The aim is to find, among 10 crystals of space group P4/mmm, a crystal whose mean nearest-neighbour distance is 3.37 Å to within 0.03 Å. Candidates are calculated one after another using PET-OMAD-S in UPET.

The mean atomic mass of each candidate is already known and is listed below.

| candidate | mean atomic mass (u) |
|---|---|
| Al3Ag | 47 |
| KN3 | 20 |
| KLaZr2O6 | 46 |
| YInN2 | 58 |
| HfTaPb2O6 | 87 |
| Y6GaPbB2 | 83 |
| Sn2TeSe | 111 |
| TiNb2Al | 65 |
| SrPbF4 | 62 |
| Ba2TeSe | 120 |

In earlier results for crystals of space group P4/mmm, the mean atomic mass and the mean nearest-neighbour distance mostly rise together, so that a higher mean atomic mass tends to accompany a larger mean nearest-neighbour distance. This informs the choice of candidate.

Sn2TeSe is calculated first. Its mean nearest-neighbour distance is 3.06 Å. The result is too low, so a crystal with a higher mean atomic mass is taken next: Ba2TeSe, with a mean atomic mass of 120 u. It gives 3.38 Å. This is the crystal that was sought, and the search ends here.